**Searching manganese-doped crystals that contain oxygen for a target change in volume per atom**

Using MACE at the MACE-MPA-0 level, I search 12 manganese-doped crystals that contain oxygen for a change in volume per atom of -2.2 %, with a tolerance of 0.1 %, calculating one candidate at a time.

Earlier calculations give the distance to the site's neighbours for each candidate, as summarised below.

```
candidate,crystal structure,defect,mean distance to neighbours (Å)
CuBiTeO,P4/nmm,"Mn-doped, cell of 32 atoms",2.823
MgZnO2,P3m1,"Mn-doped, +3% biaxial strain in the (0001) plane, cell of 36 atoms",2.091
FeBO3,R-3c,"Mn-doped, cell of 40 atoms",2.140
NaLiTaNbO6,R3,"Mn-doped, cell of 40 atoms",2.272
GaCuO2,P6_3/mmc,"Mn-doped, cell of 32 atoms",1.925
InGaZnO4,R3m,"Mn-doped, cell of 28 atoms",2.098
LiInO2,I4_1/amd,"Mn-doped, cell of 32 atoms",2.236
HfSiO4,I4_1/amd,"Mn-doped, cell of 36 atoms",2.242
Cu2O,Pn-3m,"Mn-doped, cell of 48 atoms",1.944
Ba4LaRu3O12,C2/m,"Mn-doped, cell of 40 atoms",1.966
ScVO4,I4_1/a,"Mn-doped, cell of 24 atoms",1.863
Li2ZnSeO,P4/mmm,"Mn-doped, cell of 40 atoms",2.025
```

Since earlier results for manganese-doped crystals that contain oxygen mostly pair a larger distance to the site's neighbours with a larger change in volume per atom, I use the distance to the site's neighbours to pick which candidate to try.

The first candidate is Mn-doped FeBO3, for which I obtain 0.8 %. With the result above the target, I move to Mn-doped ScVO4, whose distance to the site's neighbours of 1.863 Å is smaller. The calculation gives -2.1 %. This crystal matches the target of -2.2 % within the tolerance, so it is the one I was looking for. The search took two runs.